# Screening crystals that contain lead for a wanted value of the maximum zone-centre phonon frequency without LO shift

Out of 12 crystals that contain lead we seek one whose maximum zone-centre phonon frequency without LO shift is 446.58 cm⁻¹ to within 30.00 cm⁻¹, computing the maximum zone-centre phonon frequency without LO shift for one candidate at a time with r2SCAN in the unnamed code. The table below summarises the bulk modulus for each candidate, taken from earlier calculations.

| candidate | structure | bulk modulus (GPa) |
|---|---|---|
| SrGe2PbO6 | P4/mmm | 193.0 |
| RbPbI3 | cubic perovskite | 16.6 |
| Cs2GePbI6 | Fm-3m | 18.5 |
| GePb4C3 | P-43m | 71.3 |
| NbInPb2O6 | Amm2 | 96.2 |
| Ba2SnPbO6 | Fm-3m | 124.6 |
| GePb2C | P-4m2 | 58.2 |
| SrSn2PbO6 | P4/mmm | 168.8 |
| LaScPb | I4/mmm | 56.8 |
| SiGePb2O8 | Cmm2 | 192.0 |
| PbTe | rock salt | 42.1 |
| ScTaPb2O6 | Amm2 | 116.5 |

For crystals that contain lead, earlier results suggest that the bulk modulus and the maximum zone-centre phonon frequency without LO shift mostly rise together. Candidates with a higher bulk modulus are therefore expected to have a higher maximum zone-centre phonon frequency without LO shift.

The first candidate is Ba2SnPbO6, with a maximum zone-centre phonon frequency without LO shift of 712.57 cm⁻¹. Because the last result exceeds the target, GePb4C3 is taken next for its lower bulk modulus of 71.3 GPa. Its result is 462.61 cm⁻¹. The deviation is within the tolerance. The crystal sought has therefore been found after two runs.